Finding a crystal with a set density of states near the Fermi level among films that contain ruthenium

The task was to find, among 13 films that contain ruthenium, one whose density of states near the Fermi level was 0.73 states/eV per atom within 0.03 states/eV per atom. Candidates were calculated one at a time with r2SCAN in the unnamed plane-wave code.

From earlier calculations, the candidates had the following values of mean nearest-neighbour distance:

| candidate | crystal structure | film | mean nearest-neighbour distance (Å) |
|---|---|---|---|
| V2Ru3Ge2(11-20) | R3m | 10.4 Å | 2.459 |
| IrRu2(100) | Immm | 5.4 Å | 2.535 |
| LuRu2Si2(100) | I4/mmm | 6.2 Å | 2.481 |
| Ru3Mo(0001) | P6_3/mmc | 12.9 Å | 2.580 |
| Pt3Ru2(10-11) | R-3m | 7.0 Å | 2.599 |
| ZrRu(110) | CsCl type | 9.1 Å | 2.741 |
| Al2NiRu(110) | P4/mmm | 12.6 Å | 2.494 |
| TiAlRu2(110) | P4/mmm | 6.4 Å | 2.561 |
| IrRuSi2(110) | P4/mmm | 10.5 Å | 2.457 |
| Al3NiRu(100) | I4mm | 6.1 Å | 2.433 |
| RuO3(11-20) | P6_322 | 11.8 Å | 1.820 |
| NiRuSiSn(100) | Pmn2_1 | 5.5 Å | 2.335 |
| Ti5Ru4W(101) | P4/mmm | 9.0 Å | 2.548 |

For films that contain ruthenium, a larger mean nearest-neighbour distance had mostly come with a higher density of states near the Fermi level in earlier results, so the search followed that trend. We started with NiRuSiSn(100), which gave 0.54 states/eV per atom. The result was below the target, so LuRu2Si2(100) came next, at a larger mean nearest-neighbour distance of 2.481 Å. It gave 0.62 states/eV per atom. A straight line through the last two results put the target at a mean nearest-neighbour distance of about 2.682 Å. Of those left, ZrRu(110) came nearest, at 2.741 Å, and gave 0.73 states/eV per atom. This was the crystal being looked for, and the search ended there.